Among 9 crystals that contain zinc, we looked for one with a minimum direct gap of 2.2 eV, within 0.1 eV. The minimum direct gap was calculated with PBE in CP2K 2026.2, candidate by candidate. Before these calculations, the structures were relaxed with r2SCAN.

The mean atomic mass did not need calculating. It was known for all candidates, as follows.

| candidate | structure | mean atomic mass (u) |
|---|---|---|
| ZnSe | wurtzite | 72 |
| Zn2GeSnO6 | C2/m | 42 |
| Mg3Zn3Ga4N8 | C2 | 37 |
| Zn2SiGeN4 | P2_1 | 36 |
| Mg3Zn2Cd3Se8 | Pm | 73 |
| Ca3Zn2CdSe3S3 | P31m | 58 |
| Mg4Zn3O7 | C2/m | 29 |
| Mg3Zn3Al4N8 | C2 | 27 |
| Zn2Pb3Te4Se | C2/m | 134 |

Earlier results for crystals that contain zinc showed a pattern. Those with a higher mean atomic mass mostly had a smaller minimum direct gap. This guided the choice.

First came ZnSe. Its minimum direct gap was 1.3 eV. The value fell short, so we moved to a lower mean atomic mass. Mg3Zn3Ga4N8, at 37 u, gave 1.1 eV. Mg3Zn3Ga4N8 did not follow the rule. Its result moved away from the target. Mean atomic mass alone did not decide the outcome. We continued. To bring the value up, the next candidate is Mg3Zn3Al4N8, whose mean atomic mass is lower at 27 u. The result is 2.2 eV. Mg3Zn3Al4N8 gave 2.2 eV. That met the target of 2.2 eV, after three runs.